### Screening crystals of space group I-4 by volume per atom

Which of 9 crystals of space group I-4 has a volume per atom of 21.12 Å³, within 0.70 Å³? We calculate the volume per atom for one candidate at a time, using r2SCAN in the unnamed plane-wave code. The mean atomic mass is already known for every candidate. It is listed below.

| candidate | mean atomic mass (u) |
|---|---|
| ZnCu2SiSe4 | 67 |
| SiGe2PbN4 | 55 |
| GaAgSiSe4 | 75 |
| AgSiBO4 | 30 |
| GaInCdSe4 | 88 |
| ZnCdSi2Bi4 | 134 |
| WMoPb2O8 | 69 |
| MgGa2Se4 | 69 |
| LiIn2CuTe4 | 101 |

We can make use of earlier results for crystals of space group I-4. In those, the mean atomic mass and the volume per atom mostly rise together, so a higher mean atomic mass points to a larger volume per atom. First in line is AgSiBO4. The calculated volume per atom is 11.21 Å³. The result falls short of the target. So we look for a higher mean atomic mass and take ZnCu2SiSe4, with 67 u. Its result is 21.13 Å³. We are now within the tolerance, so this is the crystal the search was meant to find.